PBE+D3 calculations in VASP are used to find the pressure that gives NaInSe2 (R-3m) a volume per atom of 22.141 Å³. A result within 0.090 Å³ counts as a match. The settings that can be computed are 0, 1, 2 and 4 GPa.

Starting at 0 GPa gives a value of 23.946 Å³. So far the result is too high. Since pressure lowers the volume per atom, the search moves to 2 GPa. The value there is 22.941 Å³. A linear estimate from the last two runs puts the target near 3.6 GPa. The run is made at 4 GPa, the closest available setting. The result is 22.140 Å³. This lies close enough to the target of 22.141 Å³. The search stops after three runs.